## Candidates for a target surface energy among films with (11-20) faces

The search covers 9 films with (11-20) faces. Target: a surface energy of 0.91 J/m², tolerance 0.10 J/m². Each candidate is calculated separately with PET-OMat-S in UPET 0.3.1.

Known mean nearest-neighbour distances of the candidates, from earlier calculations, are as follows.

```
candidate           crystal structure   film  mean nearest-neighbour distance (Å)
TaNbN2(11-20)                   P-6m2  7.3 Å                                2.141
YCd2(11-20)                    P6/mmm  7.4 Å                                3.036
AlGaIn2N4(11-20)                 P3m1  5.1 Å                                1.935
GaAl3N4(11-20)                   P3m1  7.8 Å                                1.860
CaV2As2(11-20)                  P-3m1  5.9 Å                                2.486
TiTaC(11-20)                      R3m  7.7 Å                                2.081
PtRu(11-20)                   WC type  6.8 Å                                2.607
Pb3SeS2(11-20)                  P-3m1  8.4 Å                                2.783
Mg2BeCd2Te5(11-20)                R3m  4.5 Å                                2.651
```

Within films with (11-20) faces, earlier results link a larger mean nearest-neighbour distance to a lower surface energy in most cases. The selection relies on this.

1. The search starts with Pb3SeS2(11-20), which gives 0.24 J/m².
2. The result is below the target, so the next candidate has a smaller mean nearest-neighbour distance: CaV2As2(11-20), at 2.486 Å. It gives 0.92 J/m².

The target of 0.91 J/m² is met by this crystal, and the search stops here.